The task is to find the shear strain between [010] and [001] that brings the band gap of ZrPtS4 (P2/m) to 0.436 eV, within 0.010 eV. Each run uses vdW-DF-cx in SIESTA. Runs are possible at 0, +2.25, +4.5 and +6.75 % only.

The search begins at 0 %, which yields 0.489 eV. The first result, from a setting at the end of the range, lies above the target. The remaining settings all lie on one side, and the search picks +4.5 % from them. This run returns 0.349 eV.

The last two runs, joined by a straight line, point to about +1.7 %. The search takes +2.25 %, the nearest available, and obtains 0.433 eV. This meets the target: +2.25 % gives 0.433 eV, after three runs.